We seek the pressure at which Si6Ge5C (P3m1) has a volume per atom of 19.51 Å³, to within 0.06 Å³, and determine it with MACE-MPA-0 calculations in MACE. We are restricted to the settings 0, 2, 4 and 6 GPa, since these are the only ones for which calculations can be run.

We begin at 4 GPa and obtain 19.08 Å³. The value so far is too low. Since pressure lowers the volume per atom, the next setting lies on the side that corrects this, and it is 0 GPa. It gives 19.94 Å³. By a linear estimate from the two latest runs the target lies at about 2.0 GPa, so the next run is made at 2 GPa, the nearest setting available. It gives 19.47 Å³. This is close enough to the target, and no further run is needed.

The following table summarizes the runs just described, listed in the order in which they were made.

```
pressure (GPa)  volume per atom (Å³)
4                              19.08
0                              19.94
2                              19.47
```